### Selection among films that contain calcium by ionisation energy

Calculations with PBEsol in VASP 6.6.1 are used to find, among 13 films that contain calcium, one with an ionisation energy of 3.5 eV within 0.1 eV. Each calculation treats a single candidate. The band gap of each candidate is known from earlier calculations and is listed in the following table.

```
candidate,crystal structure,film,band gap (eV)
CaTiO3(001),Pnma,8.0 Å,2.246
CaZrS3(010),Pnma,7.4 Å,1.369
CaH2(010),Pnma,7.1 Å,2.953
SrCaSi(001),Pnma,13.5 Å,0.300
SrCaAl4Si4(11-20),–,"8 Å, Sr at the surface",0.214
CaFeSO(11-20),P6_3mc,5.6 Å,0.183
CaMoO4(101),I4_1/a,9.5 Å,3.669
Ca2IN(11-20),R-3m,7.5 Å,1.390
CaCdAsBr(11-20),P-6m2,9.6 Å,1.495
SrCaOsH6(110),F-43m,7.8 Å,1.845
CaMg2Bi2(0001),P-3m1,22.8 Å,0.586
SrCaF4(11-20),R-3m,5.9 Å,5.392
CaHgI2F2(11-20),R-3m,7.8 Å,2.240
```

Among films that contain calcium, a larger band gap has mostly gone with a higher ionisation energy in earlier results, and the choice is made accordingly. SrCaSi(001) is calculated first and gives 2.5 eV. Since the value is too low, the search moves to a larger band gap and takes Ca2IN(11-20) (1.390 eV), which yields 3.5 eV. This crystal is therefore the one sought, and the search ends.